Search among crystals that contain tin for a target band gap

Which of 10 crystals that contain tin has a band gap of 1.762 eV, within 0.080 eV? I calculated the band gap with PW91 in FLEUR MaX-R8.1, one candidate at a time. The structures used here were relaxed beforehand with LDA.

The known mean atomic mass of the candidates is as follows.

| candidate | structure | mean atomic mass (u) |
|---|---|---|
| Ba2TiSnO6 | P4/mmm | 53.7 |
| GeSnTe2 | Cm | 111.6 |
| RhSn | P2_13 | 110.8 |
| NiAg5Sn2 | Pmm2 | 104.4 |
| SnO2 | P4_2/nmc | 50.2 |
| Ca2TiSnO6 | P4/mmm | 34.3 |
| AuSn4 | Ccce | 134.4 |
| AuSn | NiAs type | 157.8 |
| SnC | zinc blende | 65.4 |
| PtSn4 | Ccce | 134.0 |

For crystals that contain tin, earlier results indicate that a higher mean atomic mass mostly goes with a smaller value of band gap, and I chose the candidates with this in mind.

The first candidate is NiAg5Sn2, and its band gap comes out as 0.000 eV.

Too low, so I looked for a lower mean atomic mass and took Ca2TiSnO6 (34.3 u). The result is 1.901 eV.

A straight line through the last two results puts the target at a mean atomic mass of about 39.4 u. Of the remaining candidates, SnO2 comes closest (50.2 u), and it gives 1.151 eV.

After three runs, the search ends without a match. From the results so far and the rule that guided the search, I expected the wanted crystal to have a mean atomic mass between 34.3 u and 50.2 u, but none of the untried candidates falls in that range. The closest result was that of Ca2TiSnO6, at 1.901 eV.